To find a minimum direct gap of 5.3 eV, within 0.2 eV, among 12 crystals of three elements, we evaluate the candidates one at a time with HSE06@PBE in GPAW. All calculations start from structures that PBE had already relaxed. Each candidate's mean atomic mass is known in advance, as the following table shows.

```json
[
  {"candidate": "TaBiO4", "structure": "P-4m2", "mean atomic mass (u)": 76},
  {"candidate": "Al5GaN6", "structure": "R32", "mean atomic mass (u)": 24},
  {"candidate": "Li8PbO6", "structure": "R-3", "mean atomic mass (u)": 24},
  {"candidate": "Ga3As2P", "structure": "Cm", "mean atomic mass (u)": 65},
  {"candidate": "Zn4TeSe3", "structure": "P-43m", "mean atomic mass (u)": 78},
  {"candidate": "HgSO4", "structure": "F-43m", "mean atomic mass (u)": 49},
  {"candidate": "MgSO4", "structure": "Cmcm", "mean atomic mass (u)": 20},
  {"candidate": "Ga2AsP", "structure": "Pmn2_1", "mean atomic mass (u)": 61},
  {"candidate": "TaAlO4", "structure": "Cmc2_1", "mean atomic mass (u)": 45},
  {"candidate": "LaAl3O6", "structure": "R3", "mean atomic mass (u)": 32},
  {"candidate": "YTaO4", "structure": "P2_1", "mean atomic mass (u)": 56},
  {"candidate": "MgSiO3", "structure": "R32", "mean atomic mass (u)": 20}
]
```

For crystals of three elements, earlier results link a higher mean atomic mass to a smaller minimum direct gap in most cases, and the search relies on this link. A calculation for TaBiO4, the first candidate, yields 2.7 eV. To raise the result, the next candidate is HgSO4, whose mean atomic mass of 49 u is lower. It gives 3.7 eV. Too low, so we pick a crystal with a lower mean atomic mass. The choice is LaAl3O6, at 32 u, which gives 6.3 eV. From the last two results, a linear estimate places the target at a mean atomic mass of about 39 u. We choose TaAlO4, whose mean atomic mass of 45 u is nearest, and obtain 5.1 eV. This crystal is the one the search looks for, so the search ends.